The question is which biaxial strain in the (11-20) plane gives Sc2Zn2O5 (P6_3/mmc) a volume per atom of 12.384 Å³, with a tolerance of 0.020 Å³. PBE calculations in VASP settle it. Runs are restricted to -2.25, -1.5, -0.75 and 0 %, and the search is confined to these settings.

A first run at 0 % yields 12.635 Å³.

It is known that stretching a crystal usually gives it more volume. Because the current value is too high, the next run used -1.5 % and obtained 12.443 Å³.

The last two runs, joined by a straight line, point to about -1.96 %. At -2.25 %, the nearest available setting, the result is 12.352 Å³.

No setting reaches the target. The neighbouring settings -2.25 % and -1.5 % bracket 12.384 Å³, but neither result is within the tolerance. The closer one is -2.25 %, at 12.352 Å³, and a straight line between the two results would reach the target at about -1.99 %.